One candidate at a time, PBEsol calculations in GPAW 26.7.0 give the work function of 12 films with (10-10) faces that contain silicon, with the aim of reaching 4.65 eV within 0.04 eV. Earlier calculations provide the mean nearest-neighbour distance for every candidate, as listed in the table.

<table>
<tr><th>candidate</th><th>crystal structure</th><th>film</th><th>mean nearest-neighbour distance (Å)</th></tr>
<tr><td>WMoSi2(10-10)</td><td>P-3m1</td><td>8.1 Å</td><td>2.46</td></tr>
<tr><td>Fe5Si2Ge3(10-10)</td><td>–</td><td>7 Å, Si at the surface</td><td>2.37</td></tr>
<tr><td>TaSiC2(10-10)</td><td>P6_3mc</td><td>11.1 Å</td><td>1.92</td></tr>
<tr><td>SiC(10-10)</td><td>NiAs type</td><td>9.9 Å</td><td>1.99</td></tr>
<tr><td>MoSiC2(10-10)</td><td>P6_3mc</td><td>13.4 Å</td><td>1.90</td></tr>
<tr><td>Fe2Si(10-10)</td><td>P-3m1</td><td>6.7 Å</td><td>2.34</td></tr>
<tr><td>W3Mo3Si2Ge4(10-10)</td><td>–</td><td>8 Å, Si at the surface</td><td>2.49</td></tr>
<tr><td>Ta3Nb3Si2C4(10-10)</td><td>–</td><td>8 Å, Si at the surface</td><td>2.25</td></tr>
<tr><td>VPtSi(10-10)</td><td>P6_3/mmc</td><td>10.9 Å</td><td>2.42</td></tr>
<tr><td>Mg2Cu3Si(10-10)</td><td>P6_3/mmc</td><td>8.6 Å</td><td>2.52</td></tr>
<tr><td>YAgSi(10-10)</td><td>P-62m</td><td>12.0 Å</td><td>2.73</td></tr>
<tr><td>HfSi(10-10)</td><td>NiAs type</td><td>15.9 Å</td><td>2.67</td></tr>
</table>

Since earlier results for films with (10-10) faces that contain silicon show that those with a larger mean nearest-neighbour distance mostly have a smaller work function, the mean nearest-neighbour distance of each candidate offered a guide to where its work function would lie.

Starting with TaSiC2(10-10), the calculation gives 4.86 eV.

This is above the target, and SiC(10-10) is chosen next for its larger mean nearest-neighbour distance of 1.99 Å. It yields 6.05 eV.

The rule of thumb does not hold for SiC(10-10), whose result moved away from the target. Other factors besides the mean nearest-neighbour distance play a part, and the search goes on. With the value too high, a candidate with a larger mean nearest-neighbour distance follows. Mg2Cu3Si(10-10), whose mean nearest-neighbour distance is 2.52 Å, gives 3.98 eV.

A straight line through the last two results puts the target at a mean nearest-neighbour distance of about 2.35 Å. Of the candidates left, Fe2Si(10-10) comes nearest (2.34 Å), and it gives 4.70 eV.

According to a straight line through the last two results, a mean nearest-neighbour distance of about 2.35 Å should meet the target. The closest of the remaining crystals is Fe5Si2Ge3(10-10), with 2.37 Å, which gives 4.73 eV.

Contrary to the rule of thumb, Fe5Si2Ge3(10-10) lies further from the target, which shows that the mean nearest-neighbour distance alone does not decide the result. The search goes on. With the value too high, a candidate with a larger mean nearest-neighbour distance follows. WMoSi2(10-10), whose mean nearest-neighbour distance is 2.46 Å, gives 4.67 eV.

With this, the search has found the crystal it was looking for after six runs.